The task is to find, among 11 crystals of space group Cm that contain carbon, one whose formation energy is 0.24 eV/atom, within 0.05 eV/atom. Candidates are calculated one after another with PBE in CP2K 2026.2. For each candidate, the volume per atom from earlier calculations is listed here.

| candidate | volume per atom (Å³) |
|---|---|
| Hf5P3CN | 15.764 |
| NbW3CN3 | 12.424 |
| Bi2TeC | 25.834 |
| Si7Ge2Sn2C | 21.310 |
| VW3CN3 | 11.119 |
| TaW3CN3 | 12.356 |
| Bi2SeC | 23.308 |
| Si3GeC | 16.608 |
| Hf2TaVC2 | 14.377 |
| Ta3NbCN3 | 13.300 |
| Nb4C4N | 12.161 |

For crystals of space group Cm that contain carbon, earlier results show that the formation energy is mostly higher where the volume per atom is larger. We let this guide the search.

We start with Hf5P3CN. Its formation energy comes out as −1.23 eV/atom. The result is below the target, which points to a crystal with a larger volume per atom. For Bi2SeC, with a volume per atom of 23.308 Å³, the value obtained is 0.63 eV/atom. A linear estimate based on the last two results gives a volume per atom of about 21.726 Å³. The closest remaining candidate, Si7Ge2Sn2C with 21.310 Å³, gives 0.27 eV/atom. The result is close enough to 0.24 eV/atom, so we have found the crystal we were after.